Using r2SCAN in the unnamed code, we calculate the Debye temperature of 11 crystals of three elements one at a time until we find one at 243 K, within 10 K.

Previous calculations supply the mean nearest-neighbour distance of each candidate. They are summarised in the following table.

| candidate | structure | mean nearest-neighbour distance (Å) |
|---|---|---|
| VWC | I-4m2 | 2.01 |
| ZnGeSb2 | I-42d | 2.64 |
| LiAlSi | P4/nmm | 2.59 |
| TaNbMo2 | Heusler | 2.79 |
| CdRe3Ge2 | P6/mmm | 2.63 |
| Ta2PtW | P4/mmm | 2.79 |
| In4Se3S3 | R32 | 2.64 |
| GeSn2Se4 | C2/m | 2.76 |
| ZrAlC2 | R-3m | 2.24 |
| Sr4Te3S | Pm-3m | 3.28 |
| Al5Co4Pt | P4/mmm | 2.47 |

Earlier results for crystals of three elements show that those with a larger mean nearest-neighbour distance mostly have a lower Debye temperature. We use this to guide the choice of candidates.

1. The search begins with GeSn2Se4, with a Debye temperature of 202 K.
2. Too low. We therefore moved to a smaller mean nearest-neighbour distance and took In4Se3S3, with 2.64 Å. It yields 237 K.

That matches the target of 243 K within the tolerance, and the search ends after two runs.